The task is to find out at which share of S replaced by Se the band gap of CdS (zinc blende) equals 0.87 eV, within 0.03 eV, using calculations with LDA in VASP 6.6.1. A different method, PBEsol, was used earlier to relax the crystal structures. We can only run the calculations at the following settings: 0, 25, 50, 75 and 100 %. Values in between are not available.

We start at 25 % and get 0.72 eV. This value is below the target. With only one run, we cannot yet tell which direction helps, so we try 50 % next and get 0.56 eV. With a straight line through the two latest results, we expect the target near 2 %. The nearest setting we have is 0 %, and there we get 0.88 eV. We have hit the target of 0.87 eV closely enough, so no more runs are needed. In total the search took three runs.

For an overview, the following table collects all the runs in the order they were carried out.

| share replaced (%) | band gap (eV) |
|---|---|
| 25 | 0.72 |
| 50 | 0.56 |
| 0 | 0.88 |